## Screening sheets that contain sulfur for a target minimum direct gap

Which of these 10 sheets that contain sulfur has a minimum direct gap of 2.41 eV, within 0.05 eV? We calculate the minimum direct gap one candidate at a time, using PBE+D3(BJ) in VASP.

From earlier calculations, the mean nearest-neighbour distance of every candidate is known. It is listed below.

| candidate | form | mean nearest-neighbour distance (Å) |
|---|---|---|
| Hf4Se5S3 | 2 layers | 2.584 |
| ScAsS3 | single layer | 2.388 |
| CdSnS2 | 2 layers | 2.551 |
| PtS2 | 2 layers | 2.388 |
| Al2SeS | 3 layers | 2.382 |
| HfPtSe2S2 | single layer | 2.475 |
| WMoTeS3 | single layer | 2.451 |
| Mo2SeS3 | single layer | 2.421 |
| ZrHf2SeS5 | 2 layers | 2.550 |
| Pt2SnSe5S | 2 layers | 2.505 |

In earlier results for sheets that contain sulfur, mean nearest-neighbour distance and minimum direct gap mostly move in opposite directions. A larger mean nearest-neighbour distance points to a smaller minimum direct gap. The next candidate is picked on that basis. The first run is on CdSnS2. It gives 0.49 eV. Too low. Next is a crystal with a smaller mean nearest-neighbour distance: Al2SeS, at 2.382 Å. It gives 2.44 eV. This is the crystal in question, and the search is done.